### Search among crystals of space group P4/mmm for a chosen formation energy

We searched 12 crystals of space group P4/mmm for one with a formation energy of -1.4258 eV/atom, to within 0.1000 eV/atom. Candidates were calculated one after the other with PBEsol in VASP. From earlier calculations, the mean nearest-neighbour distance of each candidate is known. We list these values here.

<table>
<tr><th>candidate</th><th>mean nearest-neighbour distance (Å)</th></tr>
<tr><td>Co2CuMo</td><td>2.503</td></tr>
<tr><td>LaTi2S4I</td><td>2.469</td></tr>
<tr><td>Mg2CdSnSe4</td><td>2.770</td></tr>
<tr><td>SrHf3O6</td><td>2.182</td></tr>
<tr><td>Lu2Ga8Co</td><td>2.688</td></tr>
<tr><td>La2VCoSe6</td><td>2.541</td></tr>
<tr><td>Nb6PtRh</td><td>2.733</td></tr>
<tr><td>CaNdV2O5</td><td>2.055</td></tr>
<tr><td>ScNbC2</td><td>2.233</td></tr>
<tr><td>CsGaRu2O6</td><td>1.960</td></tr>
<tr><td>SmGd2AlN</td><td>2.602</td></tr>
<tr><td>Al4Ni3Pt</td><td>2.506</td></tr>
</table>

Among crystals of space group P4/mmm, a larger mean nearest-neighbour distance mostly goes with a higher formation energy, according to earlier results. This guides which candidate to try next.

For the first candidate, Mg2CdSnSe4, the calculation yields a formation energy of -0.8121 eV/atom.

Too high a value calls for a smaller mean nearest-neighbour distance. The next candidate is SmGd2AlN, at 2.602 Å, and it gives -0.8770 eV/atom.

The value lies above the target. A crystal with a smaller mean nearest-neighbour distance is therefore next: LaTi2S4I, whose mean nearest-neighbour distance is 2.469 Å. It gives -1.4364 eV/atom.

That matches the target of -1.4258 eV/atom, so this is the crystal sought, found after three runs.